We want to find the strain along [010] under uniaxial stress at which ZrPtS4 (P2/m) has a mean nearest-neighbour distance of 2.4520 Å, to within 0.0005 Å, using PBE+D3(BJ) in VASP. Only the settings -1.5, 0, +1.5 and +3 % are available for runs, so the search is limited to these.

A first run at 0 % comes out at 2.4489 Å.
Our current value is too low. Physics points the way here: stretching a crystal usually moves its atoms apart. Following that, we moved to +1.5 % and obtained 2.4523 Å.
That is close enough to the target of 2.4520 Å, and no further runs are needed.